Target: a band gap of 0.33 eV for TeI2 (rutile), to within 0.02 eV, by varying the pressure. Calculations were done with LDA (VWN) in FLEUR. The geometries used here come from an earlier relaxation with PBE+D3(BJ). Calculations can only be run at the following settings: 0, 0.5, 1 and 2 GPa.

Starting at 0 GPa, we obtain 0.47 eV. Starting from an extreme setting gave a value above the target. That leaves only the settings on one side, and 0.5 GPa comes next, at 0.34 eV. Close enough to 0.33 eV, so the search is complete.